Calculations with PBE0 in the unnamed code are used to determine the thickness of a film with (110) faces at which the minimum direct gap of Si2N2O (Cmc2_1) equals 6.18 eV, within a tolerance of 0.01 eV. Structural relaxation was carried out beforehand, with PBEsol. Each run must use one of the following settings: 4.7, 9.4, 14.1 and 18.8 Å.

Starting at 4.7 Å, the value comes out as 5.78 eV. An extreme setting was tried first. Its result falls short of the target, which leaves settings on one side only. Next: 14.1 Å, with 6.18 eV. This agrees with the target of 6.18 eV within the tolerance, which concludes the search after two runs.